One by one, 14 crystals of four elements are calculated with MACE-MPA-0 in MACE 0.3.16, with the goal of finding a longitudinal speed of sound of 6.8 km/s within 0.2 km/s.

We start from the mean atomic mass of the candidates, which is known and listed here.

| candidate | structure | mean atomic mass (u) |
|---|---|---|
| InBiSbAs | R3m | 130 |
| CaIn2SbP | P6_3mc | 84 |
| FeMoBiP | P3m1 | 98 |
| Sc2AlGa2N5 | R-3m | 33 |
| Zr2HfNb2N5 | R3m | 62 |
| Sr3Zr2RuO9 | P4/mmm | 46 |
| Al4CoPtRu2 | Cmmm | 71 |
| Cd2Ag3BiO6 | C2/m | 71 |
| ZrHfNi8As4 | Cmmm | 74 |
| Sr2TiNbO6 | P4/mmm | 41 |
| Ba2HfPbO6 | Fm-3m | 76 |
| TaWSi2Ge2 | P4/mmm | 94 |
| Sr2CuTeO6 | Fm-3m | 46 |
| SrCaPt6O8 | Pm-3 | 89 |

Among crystals of four elements, a higher mean atomic mass has mostly gone together with a lower longitudinal speed of sound in earlier results, and the search makes use of this.

Starting with SrCaPt6O8, we obtain a longitudinal speed of sound of 4.7 km/s. That falls short of the target, which points to a lower mean atomic mass. The next candidate is Sr3Zr2RuO9 (46 u), and it yields 6.9 km/s. Since this result falls within the tolerance, this is the crystal that was sought, found after two runs.